Adjustment of the electron affinity of AlAs (zinc blende) by thickness of a film with (110) faces

This entry records the search for the thickness of a film with (110) faces at which the electron affinity of AlAs (zinc blende) reaches 4.38 eV, within 0.03 eV. Each run is an HSE06@PBE calculation performed in GPAW. Relaxation of the crystal structures had been carried out beforehand with PBEsol. Calculations are available only at the following settings: 6, 10, 14.1 and 18.1 Å.

At 14.1 Å, the initial calculation yields 4.28 eV.

The value is too low, and one run alone does not indicate how the setting should change. A second calculation at 6 Å yields 4.87 eV.

With the target enclosed by the runs at 6 Å and 14.1 Å, the following calculation is made at the intermediate setting 10 Å, giving 4.36 eV.

With this result inside the tolerance, the search is complete after three runs.